Calculations with PBEsol in VASP 6.6.1 are used to locate the biaxial strain in the (111) plane at which the birefringence of Zn3BeTe4 (P-43m) reaches -0.016 to within 0.002. Runs are limited to -0.75, 0, +0.75 and +1.5 %, and no intermediate settings are available.

Starting at 0 %, we obtain 0.000. Because this is above the target and one run cannot show the trend, a second run at -0.75 % is needed. It yields 0.015. Drawing a straight line through the two most recent points gives about +0.80 % for the target. The closest setting we can use is +0.75 %, and it yields -0.015. With this, the target of -0.016 is met within the tolerance, and the search stops here.